# The strain normal to the plane of HfSeS (P2/m) as a function of biaxial strain in the (100) plane

Using LDA in GPAW 26.7.0, we looked for the biaxial strain in the (100) plane at which the strain normal to the plane of HfSeS (P2/m) comes to 0.46 %, allowing a deviation of 0.10 %. The available runs are restricted to -3, -1.5, +1.5 and +3 %, and intermediate settings were not computed.

The first run, at +3 %, gives −1.24 %.

Given that a crystal that is stretched in a plane usually gets thinner across it, a value that is too low points toward +1.5 %, and the run there gave −0.59 %.

By a linear estimate from the last two results the target lies near −0.9 %, so the next run was at −1.5 %, the closest available, giving 0.52 %.

The result falls within the tolerance, so no further runs are needed. In total the search took three runs.